This section searches for the pressure at which NbC (rock salt) has a change in volume per atom of -2.9 %, within 0.1 %. The runs use PBEsol in the unnamed code. At present, the runs are limited to 2.5, 5, 7.5 and 10 GPa.

The search opens with a run at 2.5 GPa, which gives -0.8 %. Starting from an end of the range produced a value that was too high, so all remaining candidates lie on one side. Next in line is 7.5 GPa, with a result of -2.2 %. A straight line through the last two runs reaches the target at about 10.0 GPa. The nearest available setting is 10 GPa, which gives -2.9 %. That result is close enough to -2.9 %, and the search stops after three runs.